# Matching a set effective electron mass within a group of crystals that contain magnesium

An effective electron mass of 0.321 mₑ, within 0.020 mₑ, is sought among 12 crystals that contain magnesium. Candidates are calculated one after another with PW91 in SIESTA 5.4.2. The minimum direct gap of every candidate is known from earlier calculations. It is listed in the following table.

| candidate | minimum direct gap (eV) |
|---|---|
| Mg4CdS5 (R3m) | 2.350 |
| MgZrAl2O6 (P4/mmm) | 2.623 |
| MgCd4SeS4 (R3m) | 0.949 |
| Mg2HgSeS2 (Imm2) | 1.378 |
| MgCl2 (rutile) | 4.343 |
| Mg2Zn2CdO5 (R3m) | 0.865 |
| MgS (P6_3mc) | 3.308 |
| Mg2AsI (P3m1) | 1.506 |
| MgZn2O3 (P6_3mc) | 1.492 |
| MgZn4S5 (R3m) | 2.267 |
| Mg6ZnSe7 (R-3m) | 1.566 |
| MgF2 (rutile) | 6.602 |

Among crystals that contain magnesium, a larger minimum direct gap mostly goes with a larger effective electron mass, according to earlier results. The search made use of this. First, MgCd4SeS4 is tried. It gives an effective electron mass of 0.135 mₑ. The result is too low. The next crystal, MgZrAl2O6, has a larger minimum direct gap of 2.623 eV. It yields 0.694 mₑ. A straight line through the two latest results points to a minimum direct gap near 1.506 eV. Mg2AsI has a minimum direct gap of 1.506 eV, the closest among those left. The result is 0.122 mₑ. From the last two results, a linear estimate gives a minimum direct gap of about 1.895 eV. The next candidate is Mg6ZnSe7, with 1.566 eV. It gives 0.313 mₑ. This is the crystal that was looked for. No further crystals were checked.